## Search for the biaxial strain in the (001) plane at which Si2GeSnO8 (P1) reaches a set volume per atom

Using VASP with PBE, I determine at which biaxial strain in the (001) plane the volume per atom of Si2GeSnO8 (P1) is 17.660 Å³, to within 0.080 Å³. I can run the calculations only at the following settings: -3, -1.5, 0, +1.5 and +3 %.

I start at +3 %. The result is 18.067 Å³.

The result so far is too high. Since stretching a crystal usually gives it more volume, I move to +1.5 %, which gives 17.688 Å³.

That meets the target of 17.660 Å³ within the tolerance, and the search ends after two runs.